**Finding the strain along [010] under uniaxial stress that sets the volume per atom of HfTi3N2 (Amm2)**

This search finds the strain along [010] under uniaxial stress for which the volume per atom of HfTi3N2 (Amm2) equals 12.762 Å³ within 0.006 Å³. Calculations: PBEsol, VASP 6.6.1. Calculations exist for -0.5, 0, +0.5 and +1 % and for no other settings.

First run: 0 %, giving 12.799 Å³. Because stretching a crystal usually gives it more volume, a result that is too high calls for a move toward -0.5 %. That run gives 12.760 Å³. This is within the tolerance, so the search ends. An interpolation between runs puts exactly 12.762 Å³ at about -0.474 %.